# Finding the share of Ti replaced by Ge that gives TiO2 (P6_222) a chosen lattice parameter a

The question is which share of Ti replaced by Ge brings the lattice parameter a of TiO2 (P6_222) to 5.5191 Å, within 0.0200 Å. Calculations with PBEsol in GPAW answer it. The available settings are 0, 33.3, 66.7 and 100 %. No others can be run.

The first run, at 100 %, gives 5.4086 Å.

The first setting lay at the edge of the range. The resulting value was too low. The search could only continue in one direction. It continued with 33.3 %. The value there is 5.6480 Å.

A straight line through the last two results points to roughly 69 %. The next run uses 66.7 %, the nearest setting. It yields 5.5147 Å.

The value falls inside the tolerance. The search took three runs in all.